Aim: find the pressure at which Al4Cu (Ccce) has a volume per atom of 16.33 Å³, within 0.09 Å³. Calculations with PBEsol in the unnamed code. Available settings for the runs: 0, 2.5, 5, 7.5 and 10 GPa. No other values can be run.

Starting at 0 GPa, the result is 16.53 Å³. So far the value is too high. The next run uses 2.5 GPa, chosen because pressure lowers the volume per atom. It gives 16.06 Å³. 0 GPa and 2.5 GPa are adjacent settings. The target 16.33 Å³ lies between their results, but neither is within tolerance. Closest: 0 GPa, with 16.53 Å³. Linear interpolation between the two reaches the target at about 1.1 GPa.